Which of 9 crystals that contain hydrogen has a Fermi velocity of 2.1 ×10⁵ m/s, within 0.3 ×10⁵ m/s? We calculate the Fermi velocity for one candidate at a time, using PBEsol in GPAW.

The following table lists the mean atomic mass of the candidates, which is already known.

| candidate | structure | mean atomic mass (u) |
|---|---|---|
| VH2 | fluorite | 17.7 |
| ZrH2 | I4/mmm | 31.1 |
| TaVH | Cm | 77.6 |
| SnH2 | I4/mmm | 40.2 |
| TaNiH | Amm2 | 80.2 |
| VH | rock salt | 26.0 |
| GeH | P4_2/mmc | 36.8 |
| SiTeH2 | P4/mmm | 39.4 |
| TiH2 | fluorite | 16.6 |

Earlier results for crystals that contain hydrogen show a trend. Those with a higher mean atomic mass mostly have a higher Fermi velocity. I used this to choose the next candidate. Our first candidate is VH, with a calculated Fermi velocity of 3.1 ×10⁵ m/s. This is too high. So we pick a crystal with a lower mean atomic mass: VH2, with 17.7 u. It gives 3.5 ×10⁵ m/s. VH2 did not behave as expected. Its result is further from the target. This shows that mean atomic mass is not the only factor. We keep searching. Since the result is too high, we look for a lower mean atomic mass. TiH2 has 16.6 u. Its result is 1.9 ×10⁵ m/s. This is within the tolerance of the target. So this is the crystal we were looking for.